At which strain along [001] under uniaxial stress the mean nearest-neighbour distance of NiSe (P4_2/mmc) comes to 2.317 Å, within 0.001 Å, is settled here by calculations with PET-OMat-S in UPET. Within this work, runs are possible at -3, -1.5, 0, +1.5 and +3 % and at no other settings.

With 0 % as the first setting, the result is 2.326 Å.

It is known that stretching a crystal usually moves its atoms apart. With the present value too high, the next run therefore uses −3 %, which yields 2.317 Å.

With this value inside the tolerance, the search is complete after two runs.